# Which of the crystals of space group R3 has the wanted band gap

Among 15 crystals of space group R3, we look for one that reaches a band gap of 3.33 eV, within 0.10 eV, calculating each candidate with PBEsol in GPAW 26.7.0. The table below lists the formation energy of every candidate, taken from earlier calculations.

| candidate | formation energy (eV/atom) |
|---|---|
| WSi3Pb3O12 | −2.14 |
| FeCoBi2O6 | −1.18 |
| Mg3ZnSi2Sn2O12 | −2.31 |
| ZrZn2SiO6 | −2.38 |
| ScAl3O6 | −3.16 |
| NbMn2NiO6 | −1.70 |
| Ta3MoSe6 | −0.55 |
| Al2GeSnO6 | −2.11 |
| Ti2MnPbO6 | −2.31 |
| MgTiBi2S6 | −0.85 |
| MnCdAu2Cl6 | −0.63 |
| YInNi2O6 | −1.68 |
| Ag6AsPS6 | −0.09 |
| Ti3WPb3O12 | −2.22 |
| Ir8Si7Ge | −0.58 |

The choice follows a trend from earlier results for crystals of space group R3: those with a higher formation energy mostly have a smaller band gap.

The first candidate, ScAl3O6, gives 5.15 eV. The result lies above the target. We therefore turn to Ti3WPb3O12, whose formation energy of −2.22 eV/atom is higher, and obtain 3.33 eV. This crystal is therefore the one the search looks for.